Candidates among crystals of space group I4/mmm that contain oxygen for a chosen density

Among 14 crystals of space group I4/mmm that contain oxygen, one with a density of 7.79 g/cm³ (tolerance 0.20 g/cm³) is sought. The density is calculated candidate by candidate using PBEsol in GPAW 26.7.0.

The candidates are listed below with their mean atomic mass, which is already known.

```
candidate	mean atomic mass (u)
Y2TeO2	67.48
KAgO	54.32
Ca4Bi2O	84.90
Mg2InPO2	37.73
La2CuO4	57.91
Sr4As2O	73.76
Hf2TiC2O	74.14
Ba2GeO4	58.76
Rb2NiO2	52.33
Hf2N2O	80.20
Ba2CuTeO6	56.18
Y2MgO4	38.02
InCd2PO2	67.10
KCuO	39.55
```

Earlier results for crystals of space group I4/mmm that contain oxygen show that those with a higher mean atomic mass mostly have a higher density, which guides the choice of candidate.

La2CuO4 is tried first and gives 7.26 g/cm³. Too low, so Ba2GeO4 is chosen next for its higher mean atomic mass of 58.76 u. Its result is 6.61 g/cm³. Against expectation, the value for Ba2GeO4 is further from the target, so the mean atomic mass is only part of the picture. As the result is too low, the search moves to a higher mean atomic mass, choosing Y2TeO2 (67.48 u). This gives 6.05 g/cm³. Y2TeO2 goes against the expected trend, moving the result away from the target. Other factors besides the mean atomic mass must matter. As the result is too low, the search moves to a higher mean atomic mass, choosing Hf2N2O (80.20 u). This gives 7.72 g/cm³. This is the crystal that matches 7.79 g/cm³, so the search finishes here.